## Searching among crystals of space group R-3m for a target elastic constant C13

Among 11 crystals of space group R-3m, a crystal is sought with an elastic constant C13 of 104.28 GPa, within a tolerance of 3.00 GPa. The elastic constant C13 of each candidate is calculated in turn with AM05, using SIESTA 5.4.2. For each candidate, the formation energy has been determined in earlier calculations. These values are collected below.

```
candidate  formation energy (eV/atom)
YAlN2                         −1.5045
Na3AgO2                       −0.8846
Zr2BC                         −0.7067
Cu3AgO2                       −0.2586
MgSn2As2                      −0.2387
ScAlN2                        −1.7791
AgAu3O2                        0.1066
AlNi                          −0.4152
MgSn2Bi2                      −0.0123
Cd2NF                         −0.5607
InCuO2                        −1.0611
```

For crystals of space group R-3m, earlier results suggest that a higher formation energy usually accompanies a lower elastic constant C13, and the candidates are chosen with this in mind.

1. The first calculation, for Cd2NF, gives an elastic constant C13 of 70.55 GPa.
2. This result is too low, so a crystal with a lower formation energy is taken next: InCuO2, with a formation energy of −1.0611 eV/atom. It gives 102.89 GPa.

Accordingly, this is the crystal that was looked for, and no further candidates need be examined.